The aim is to find the pressure at which KScAg4O4 (I-4m2) has a density of 6.694 g/cm³, to within 0.060 g/cm³. Calculations use SevenNet-l3i5 in SevenNet. Runs are possible only at 0, 5, 10 and 20 GPa.

A first calculation at 20 GPa yields 7.190 g/cm³. The current result is too high. It is known that pressure raises the density. This points to 5 GPa, which gives 6.358 g/cm³.

From a straight line through the last two points, the target lies at about 11.1 GPa. The run at 10 GPa gives 6.702 g/cm³. This value is within the tolerance of the target. The search took three runs in total.